### Among crystals with the rock-salt structure, a crystal with the right transverse speed of sound

One of 10 crystals with the rock-salt structure is wanted with a transverse speed of sound of 4.67 km/s, within 0.06 km/s. Candidates are calculated one at a time with r2SCAN, using the unnamed code.

Each candidate's mean nearest-neighbour distance has been calculated before, and those values are collected below.

| candidate | mean nearest-neighbour distance (Å) |
|---|---|
| TiAs | 2.586 |
| AlAs | 2.629 |
| MgTe | 2.975 |
| LaSb | 3.281 |
| AgBr | 2.893 |
| GaN | 2.109 |
| ScSe | 2.730 |
| SnSb | 3.069 |
| ZnO | 2.134 |
| ScAs | 2.737 |

In earlier calculations on crystals with the rock-salt structure, a larger mean nearest-neighbour distance has mostly been accompanied by a lower transverse speed of sound, which gives the search a sensible direction. To start with, LaSb is calculated and gives 2.31 km/s. That is too low, so the next candidate should have a smaller mean nearest-neighbour distance: ZnO, with 2.134 Å. It gives 3.28 km/s. The value lies below the target. A smaller mean nearest-neighbour distance is needed, and GaN, with 2.109 Å, gives 4.68 km/s. That falls inside the tolerance, so this is the crystal the search set out to find.